At which strain along [001] under uniaxial stress does the transverse strain of TiTaNbN3 (Pmm2) come to -0.23 %, within 0.04 %? This is answered with calculations using PBEsol in VASP. The choice is limited to -2, -1, +1 and +2 %, because runs were possible only at these settings.

Starting at -1 % gives a value of 0.24 %. Up to this point the value was too high. It is known that a crystal that is stretched in one direction usually shrinks across it, so the search moved to +1 % and obtained -0.22 %. This is within the tolerance, so the search ended after two runs.